Which strain along [010] under uniaxial stress puts the transverse strain of W2MoSeS5 (Cm) at −0.42 %, allowing 0.04 % either way? Runs with PBE+D3(BJ) in VASP provide the answer. Runs were possible at a fixed set of values, namely -2, -1, +1 and +2 %.

At +1 %, the first calculation yields −0.21 %. The result is too high. Basic physics says that a crystal that is stretched in one direction usually shrinks across it. This makes +2 % the sensible next setting. It returns −0.43 %. It lies within the tolerance of the target. No further run is needed.